The search looks among 10 crystals that contain vanadium for one with a shear modulus of 61.1 GPa, to within 3.0 GPa. Candidates are calculated one after the other with SevenNet-l3i5 in SevenNet.

The following values of formation energy come from earlier calculations on the candidates.

```
candidate,structure,formation energy (eV/atom)
ScVCu2,P4/mmm,-0.0047
Ti3VN4,Pm-3m,-1.5469
ZrV3Si8,C222,-0.4622
VWCN,Pmm2,-0.5513
VCu2Ge,P4/mmm,0.0259
V6FePd,Pm-3,-0.1507
NbVW2,C2/m,-0.0538
V4SeS7,R3m,-0.7726
VCoB2,I-4m2,-0.6416
Hf2NbVN4,C2/m,-1.3814
```

Earlier results for crystals that contain vanadium show that those with a higher formation energy mostly have a lower shear modulus. This guides the choice of the next candidate.

The calculation for ScVCu2, the first candidate, gives 40.8 GPa. The value falls short of the target. Next is V6FePd, which has a lower formation energy (-0.1507 eV/atom), and it gives 55.4 GPa. To bring the value up, a crystal with a lower formation energy is chosen: ZrV3Si8, at -0.4622 eV/atom. It gives 68.3 GPa. The search ended without a match. Judging by the results so far and the rule that guided the search, the wanted crystal should have a formation energy between -0.4622 eV/atom and -0.1507 eV/atom, but none of the untried candidates falls in that range. The closest result was that of V6FePd, at 55.4 GPa.